This search targets a product of resistivity and mean free path of 6.538 ×10⁻¹⁶ Ω m² (within 0.009 ×10⁻¹⁶ Ω m²) for ZrN (rock salt), varying the biaxial strain in the (001) plane. All runs use PBE in VASP 6.6.1. Runs can be performed at -2.25, -1.5, -0.75 and 0 %, but not at any intermediate setting.

We start at 0 %, which gives 6.683 ×10⁻¹⁶ Ω m².

A value that is too high at an end setting leaves only one direction open. Moving that way, we try -0.75 % next and find 6.671 ×10⁻¹⁶ Ω m².

The last step went the right way but not far enough, so we go on to -1.5 %, which gives 6.563 ×10⁻¹⁶ Ω m².

We moved in the right direction but fell short, and try -2.25 % next. It gives 6.516 ×10⁻¹⁶ Ω m².

The target of 6.538 ×10⁻¹⁶ Ω m² lies between the results for -2.25 % and -1.5 %, which are neighbouring settings, but neither is within the tolerance. The closest is -2.25 %, with 6.516 ×10⁻¹⁶ Ω m². A straight line between the two results reaches the target at about -1.90 %.

Below is a summary of every run so far, listed in the order they were done.

```
strain (%)	resistivity × mean free path (×10⁻¹⁶ Ω m²)
0	6.683
-0.75	6.671
-1.5	6.563
-2.25	6.516
```